The target is a mean nearest-neighbour distance of 2.5364 Å, with a tolerance of 0.0400 Å. There are 10 crystals that contain sulfur to choose from. We calculate them one at a time, with LAK in VASP. Before starting, look at the mean atomic mass. The table gives it for all candidates.

```
candidate,mean atomic mass (u)
Sr2SeS (P4/mmm),71.6
MgS (rock salt),28.2
HfTiS4 (I-4m2),59.1
Be2SeS (P-4m2),32.3
BeS (zinc blende),20.5
Pb2SeS (P4/mmm),131.4
KYSO (Pmm2),44.0
MgZn3S4 (Pmm2),43.6
Sr2TeS (R-3m),83.7
YAgSO (I-4m2),61.2
```

The mean atomic mass is a good guide here. For crystals that contain sulfur, earlier results show that a higher mean atomic mass mostly means a larger mean nearest-neighbour distance. We choose candidates with this in mind.

The search starts at BeS. There the mean nearest-neighbour distance is 2.1185 Å. This result is too low. So we pick a crystal with a higher mean atomic mass. We choose YAgSO, whose mean atomic mass is 61.2 u. It gives 2.5123 Å. This crystal is the one we wanted. The search ends after two runs.